The question addressed is at which biaxial strain in the (001) plane the maximum atomic spin moment of FeCo2SnC (P4/mmm) comes to 1.385 μB, within 0.004 μB. It is answered with PBE calculations in Quantum ESPRESSO. Calculations can be carried out at -0.75, 0, +0.75 and +1.5 % and at no other settings.

The first run, at 0 %, gives 1.417 μB.
This is too high, and one run does not show which way to go, so a second run is made at +1.5 %. It gives 1.367 μB.
The last two runs, joined by a straight line, point to about +0.96 %. The nearest setting that can be used is +0.75 %, where 1.388 μB is found.
This lies within the tolerance of the target, and the search is stopped here.

The table below lists every run described above, in the order performed.

```json
[
  {"strain (%)": 0, "max. spin moment of an atom (μB)": 1.417},
  {"strain (%)": 1.5, "max. spin moment of an atom (μB)": 1.367},
  {"strain (%)": 0.75, "max. spin moment of an atom (μB)": 1.388}
]
```